### Search among films with (11-20) faces for a target electron affinity

Target: an electron affinity of 3.3 eV, within 0.1 eV. Candidates: 8 films with (11-20) faces. Method: PBE+D3(BJ) in VASP 6.6.1, one candidate per run. The geometries had been relaxed with PBE before the present calculations.

The table lists the band gap of every candidate, taken from earlier calculations.

| candidate | crystal structure | film | band gap (eV) |
|---|---|---|---|
| Ga2SbAs(11-20) | R3m | 8.5 Å | 0.756 |
| RbLaO2(11-20) | R-3m | 7.5 Å | 2.074 |
| AlBAs2(11-20) | R3m | 9.3 Å | 0.429 |
| Al4SiC2(11-20) | – | 7 Å, Si at the surface | 0.300 |
| GaInAs2(11-20) | R3m | 8.4 Å | 0.924 |
| Si3C(11-20) | P3m1 | 6.8 Å | 0.191 |
| In2AsP(11-20) | P3m1 | 10.7 Å | 0.962 |
| BaCaF4(11-20) | R-3m | 8.4 Å | 5.512 |

The search is guided by earlier results for films with (11-20) faces, in which a larger band gap mostly came with a smaller electron affinity.

The first candidate is BaCaF4(11-20). Its electron affinity comes out as 0.9 eV. Too low. A crystal with a smaller band gap is chosen, In2AsP(11-20) (0.962 eV), and gives 4.2 eV. The last two results define a straight line that reaches the target at a band gap of about 2.203 eV. The next candidate, RbLaO2(11-20) (2.074 eV), gives 1.1 eV. After three runs, the search stops without a result. The target was 3.3 eV. The results and the search rule place the band gap of the wanted crystal between 0.962 eV and 2.074 eV, and none of the remaining candidates has a band gap in this interval. The nearest value came from In2AsP(11-20), at 4.2 eV.